### Determination of the pressure that yields a prescribed lattice parameter c in SiC (P3m1)

At which pressure does the lattice parameter c of SiC (P3m1) come to 24.77 Å, within 0.02 Å? This is determined below with Tersoff in LAMMPS 22 Jul 2025. The settings considered here are restricted to 0, 5, 10 and 15 GPa.

Starting at 0 GPa, the calculation gives 24.95 Å.

It is known that pressure usually shortens the lattice parameters. With the current value too high, the calculation was therefore repeated at 5 GPa, which yielded 24.77 Å.

This lies within the tolerance, and the search was concluded after two runs.